The question is which of 8 crystals that contain silicon reaches an effective electron mass of 0.20 mₑ, give or take 0.01 mₑ. Each candidate gets its own LDA calculation in the unnamed code. The table below collects the band gap of the candidates, as found in earlier calculations.

```
candidate	structure	band gap (eV)
Li2SiO3	Cmc2_1	5.449
SnSiO4	P-6m2	2.894
TiSiC2	P6_3mc	0.925
ZnGa2SiO6	I4/m	1.035
SiCO4	P-6m2	5.394
HfSiC2	P6_3mc	0.925
CaSiF6	Fm-3m	7.438
ZrSiC2	P6_3mc	0.596
```

So to pick the next candidate, we lean on what earlier results show for crystals that contain silicon: those with a larger band gap mostly have a larger effective electron mass.

Starting with SiCO4, the result is 0.70 mₑ. The value being too high, the search turns to ZrSiC2, which has a smaller band gap (0.596 eV). Its calculated value is 0.20 mₑ. This crystal fits, and the search ends after two runs.